## Finding the biaxial strain in the (0001) plane that gives Sc3In2N5 (R-3m) its wanted minimum direct gap

The task: find the biaxial strain in the (0001) plane that gives Sc3In2N5 (R-3m) a minimum direct gap of 1.73 eV, within 0.03 eV. We use PBEsol in VASP. The available runs use -3, -1.5, 0, +1.5 and +3 %, and nothing lies in between.

At -1.5 %, the first calculation yields 1.65 eV.

The value is too low, but one run cannot tell us the direction. So we try +1.5 % and obtain 1.90 eV.

A linear estimate from the last two runs puts the target near -0.5 %. We run the nearest available setting, 0 %, and obtain 1.78 eV.

Since 1.73 eV falls between the results of the adjacent settings -1.5 % and 0 %, and both lie outside the tolerance, no setting succeeds. The nearest is 0 % with 1.78 eV. A linear estimate puts the target at roughly -0.6 %.